We search for the biaxial strain in its plane that gives Si3C5 (single layer) a band gap of 0.86 eV within 0.02 eV. The band gap is calculated with LDA in CP2K. Only the settings -1.6, -0.8, 0, +0.8 and +1.6 % are available for calculation.

Run 1 is at 0 % and gives 0.69 eV.

Too low a value results. A second run at -1.6 % is made to find the direction and gives 0.45 eV.

A linear estimate from the last two runs places the target near +1.13 %. The run at +0.8 %, the nearest available setting, gives 0.78 eV.

Drawing a straight line through the last two runs gives about +1.38 %. At +1.6 %, the nearest available setting, the result is 0.87 eV.

The target is met within the tolerance. The search ends with this run.